Calculations with r2SCAN in the unnamed code are made, candidate by candidate, to find which of 10 films with (001) faces that contain palladium reaches a work function of 5.18 eV within 0.02 eV. Listed below is the mean nearest-neighbour distance of every candidate, as known from earlier calculations.

```
candidate        crystal structure                     film  mean nearest-neighbour distance (Å)
Pd4Si3Ge(001)                    –  12 Å, Ge at the surface                               2.4252
Pd2Pt(001)                  I4/mmm                   17.8 Å                               2.7540
NiPdSi2(001)                P2_1/m                   17.8 Å                               2.3144
AlPd4Si3(001)                    –  12 Å, Al at the surface                               2.4243
Au2Pd(001)                  I4/mmm                   18.1 Å                               2.8034
Cu2Ag2PdSn(001)                  –  13 Å, Pd at the surface                               2.6812
PdSe2(001)                    Pa-3                    9.5 Å                               2.4499
AlPd16Si(001)                    –   8 Å, Si at the surface                               2.5380
NiPdSiGe(001)                 P2_1                    5.6 Å                               2.3561
AlInPd16(001)                    –   8 Å, In at the surface                               2.6942
```

For films with (001) faces that contain palladium, earlier results indicate that the work function is mostly larger where the mean nearest-neighbour distance is larger. Candidates are chosen accordingly. The work function of AlInPd16(001), taken first, comes out as 4.98 eV. With the result too low, Au2Pd(001) is calculated next, as its mean nearest-neighbour distance of 2.8034 Å is larger. The value obtained is 5.19 eV. This is the crystal that was looked for. The search is concluded after two runs.